At which strain along [001] under uniaxial stress does the transverse strain of Ti2PdPtSi2 (Pmn2_1) reach 0.4 %, within 0.1 %? PBE calculations in VASP are used to find out. Runs are available only at -2.4, -1.2, +1.2 and +2.4 %.

The first run, at −2.4 %, gives 0.7 %.

The result so far is too high. Since a crystal that is stretched in one direction usually shrinks across it, the next run uses −1.2 %, which gives 0.4 %.

This meets the target of 0.4 % within the allowed deviation. No further runs are needed.